To identify which of 11 tin-doped crystals has a change in volume per atom of 2.46 % within 0.10 %, we calculate the candidates one at a time with SevenNet-l3i5+D3(BJ) in SevenNet.

Earlier calculations report the distance to the site's neighbours of all candidates, and the table below summarises these values.

```
candidate   crystal structure                                                                defect  mean distance to neighbours (Å)
Zr3HfO8                  Amm2                                            Sn-doped, cell of 24 atoms                             2.02
GaInSe2                P6_3mc  Sn-doped, −1.5% biaxial strain in the (0001) plane, cell of 32 atoms                             2.71
ZrCoBi           half-Heusler                                            Sn-doped, cell of 24 atoms                             2.64
LiInI2Br2                P2/m                                            Sn-doped, cell of 24 atoms                             2.85
Al2B3N5                    Cm                                            Sn-doped, cell of 30 atoms                             2.01
SiGe3                    C2/m                                            Sn-doped, cell of 48 atoms                             2.59
GaIn7Sb7As                 Cm                                            Sn-doped, cell of 32 atoms                             2.81
AlN                  wurtzite                                            Sn-doped, cell of 36 atoms                             2.10
Ga2InN3                P6_3mc                                            Sn-doped, cell of 36 atoms                             2.12
Ta3N5                    Cmcm                                            Sn-doped, cell of 48 atoms                             2.17
Ga2O3                    R-3c                                            Sn-doped, cell of 40 atoms                             2.10
```

We rely on earlier results for tin-doped crystals, in which a larger distance to the site's neighbours mostly accompanies a smaller change in volume per atom, to select among the candidates.

1. We start with Sn-doped Zr3HfO8, whose change in volume per atom comes out at 0.30 %.
2. The value falls short of the target, and we choose Sn-doped Al2B3N5, whose distance to the site's neighbours is smaller at 2.01 Å. It gives 2.38 %.

With this result, the search finds the crystal that matches the target of 2.46 %.